We sought, among 13 crystals of four elements, one with a shear modulus of 25.06 GPa, within 4.00 GPa. The shear modulus was calculated for one candidate at a time, using PET-OMat-S in UPET. Below, the candidates are listed together with their volume per atom, taken from earlier calculations.

\begin{tabular}{lrr}
\hline
candidate & structure & volume per atom (Å³) \\
\hline
Ga4SbAs2P & Pmm2 & 24.457 \\
ZnCd2C3N6 & C2/m & 12.779 \\
ScRe5Sn2C2 & I4/mmm & 14.830 \\
Al2Ga4As5P & Cm & 23.217 \\
NbAlRhRu & P4mm & 14.882 \\
HfTiVN3 & I4mm & 10.235 \\
CsLaSn2S6 & P4/mmm & 25.901 \\
KNaNbSe2 & P3m1 & 27.380 \\
GaCuW2O8 & P2 & 11.248 \\
Al3Co4SiGe4 & I-42m & 14.752 \\
BaTiCuH6 & F-43m & 12.730 \\
TiNb2CrN4 & P2/m & 10.100 \\
Cs3RbGa4S8 & C2 & 32.479 \\
\hline
\end{tabular}

In earlier results for crystals of four elements, those with a larger volume per atom were mostly found to have a lower shear modulus, and the candidates were selected accordingly.

Starting with HfTiVN3, we obtain a shear modulus of 135.82 GPa. Being too high, the value calls for a larger volume per atom. For Cs3RbGa4S8, with 32.479 Å³, the result is 5.98 GPa. Following the linear estimate of about 29.210 Å³ for the volume per atom, the next candidate was KNaNbSe2 (27.380 Å³), which yields 7.93 GPa. Being too low, the value calls for a smaller volume per atom. For Ga4SbAs2P, with 24.457 Å³, the result is 36.88 GPa. From the last two results, a straight line meets the target at a volume per atom of roughly 25.650 Å³. Among those left, CsLaSn2S6 is nearest with 25.901 Å³, and its result is 23.08 GPa. This crystal is therefore the one sought, and the search ended after five runs.